AlCu (P-1): density against strain along [001] under uniaxial stress

The strain along [001] under uniaxial stress is sought at which AlCu (P-1) has a density of 5.501 g/cm³, with a tolerance of 0.005 g/cm³. Calculations with r2SCAN in GPAW decide the question. Runs can be performed at -2, -1, 0, +1 and +2 %, and at no other setting.

Starting at 0 %, the result is 5.453 g/cm³. It is known that stretching a crystal usually lowers its density. With the present value too low, the next run uses -1 % and gives 5.479 g/cm³. Assuming a straight line through the last two results, the target lies near -1.8 %. The run is made at the closest available setting, -2 %, and gives 5.502 g/cm³. The result lies within the tolerance, so the search ends here.